For LiCoF4 (P2_1/c), we want a transverse strain of 0.56 % (within 0.06 %) and ask which strain along [100] under uniaxial stress gives it. Calculations with PBE in VASP were used to find out. Only the settings -2, -1, +1 and +2 % were possible for the runs.

We started at +2 % and got -0.55 %. So far the value is too low. We know that a crystal that is stretched in one direction usually shrinks across it, so the next step was +1 %, which gave -0.28 %. The linear estimate from the last two runs is about -2.1 %. We used -2 %, the nearest available setting, which gives 0.56 %. This meets the target of 0.56 % within the tolerance, which ends the search.

Below is a table of all the runs mentioned above, kept in the order in which they were run.

| strain (%) | transverse strain (%) |
|---|---|
| 2 | -0.55 |
| 1 | -0.28 |
| -2 | 0.56 |